This section locates the biaxial strain in the (0001) plane at which the calculated density of ZnGeN2 (P3m1) equals 5.84 g/cm³, within 0.01 g/cm³. All runs use PET-OMat-S+D3(BJ) in UPET. Runs can be carried out only at 0, +0.75, +1.5 and +2.25 %, with no intermediate settings.

We start at 0 % and obtain 5.91 g/cm³. +0.75 % is chosen next because the value is too high and stretching a crystal usually lowers its density. This run gives 5.84 g/cm³. This value falls inside the tolerance, which concludes the search.